## Setting the thickness of a film with (001) faces for a given density of states near the Fermi level of Mo (bcc)

Sought is the thickness of a film with (001) faces at which Mo (bcc) has a density of states near the Fermi level of 0.979 states/eV per atom (within 0.020 states/eV per atom). Calculations with LDA in VASP are used for this. Prior to these calculations, the structures were relaxed with r2SCAN. Runs may be carried out at 6.3, 7.8, 9.4 and 11 Å, and at no other settings.

The search is started at 9.4 Å, where 1.040 states/eV per atom results. The result is too high, and the direction cannot be told from a single run. At 11 Å, 0.973 states/eV per atom is then found. Since the tolerance is satisfied, the search stops at this point, after two runs.